**Setting pressure for a target band gap in Cs4HfTiCl12 (R-3m)**

Which pressure gives Cs4HfTiCl12 (R-3m) a band gap of 2.310 eV? The tolerance is 0.007 eV. Runs with PBEsol in VASP 6.6.1 settle this. Each run must use one of the settings 0, 2, 4 and 8 GPa.

At 0 GPa the result is 2.359 eV. The opening run used the extreme setting at one end. Its value lay above the target. The remaining candidates all lie on one side of it. Of these, 4 GPa comes next. It yields 2.287 eV. Drawing a straight line through the last two results gives about 2.7 GPa. The closest setting available is 2 GPa. It yields 2.315 eV. The tolerance is met. The search is complete after three runs.